Selection of a crystal with a chosen mean nearest-neighbour distance from crystals with the rock-salt structure

Among 13 crystals with the rock-salt structure, one is sought whose mean nearest-neighbour distance equals 2.656 Å to within 0.020 Å. Candidates are calculated one by one with GFN1-xTB in tblite. Listed below is the mean atomic mass, already available, for each candidate.

```json
[
  {"candidate": "GaAs", "mean atomic mass (u)": 72.32},
  {"candidate": "CuCl", "mean atomic mass (u)": 49.50},
  {"candidate": "TiC", "mean atomic mass (u)": 29.94},
  {"candidate": "AlP", "mean atomic mass (u)": 28.98},
  {"candidate": "VN", "mean atomic mass (u)": 32.47},
  {"candidate": "SiGe", "mean atomic mass (u)": 50.36},
  {"candidate": "GeC", "mean atomic mass (u)": 42.32},
  {"candidate": "AgBr", "mean atomic mass (u)": 93.89},
  {"candidate": "CuBr", "mean atomic mass (u)": 71.72},
  {"candidate": "PtSe", "mean atomic mass (u)": 137.03},
  {"candidate": "BeSe", "mean atomic mass (u)": 43.99},
  {"candidate": "BAs", "mean atomic mass (u)": 42.87},
  {"candidate": "BP", "mean atomic mass (u)": 20.89}
]
```

Among crystals with the rock-salt structure, a higher mean atomic mass has mostly gone with a larger mean nearest-neighbour distance in earlier results. The choice of candidates follows this.

1. The calculation for AgBr, the first candidate, yields 2.929 Å.
2. The value lies above the target. Next comes CuBr, which has a lower mean atomic mass, namely 71.72 u, and gives 2.711 Å.
3. A value above the target calls for a lower mean atomic mass. The choice is SiGe, whose mean atomic mass is 50.36 u, and its result is 2.639 Å.

The result matches the target of 2.656 Å within the tolerance. This crystal is the one looked for.